**Determination of the pressure that gives ZrHfPb2O6 (P4/mmm) a specified lattice parameter a**

At which pressure does the lattice parameter a of ZrHfPb2O6 (P4/mmm) come to 5.7654 Å, within 0.0050 Å? Calculations with PET-OMAD-S, performed in UPET 0.3.1, are used to answer this. Calculations are available only at the following settings: 0, 3, 6 and 9 GPa.

An initial run is made at 9 GPa and gives 5.7397 Å. At this stage the result is too low. It is known that pressure usually shortens the lattice parameters. The search therefore moves to 6 GPa, where the value is 5.7687 Å.

The result is close enough to the target, and the search stops after two runs. By interpolation between the runs, a value of exactly 5.7654 Å corresponds to about 6.34 GPa.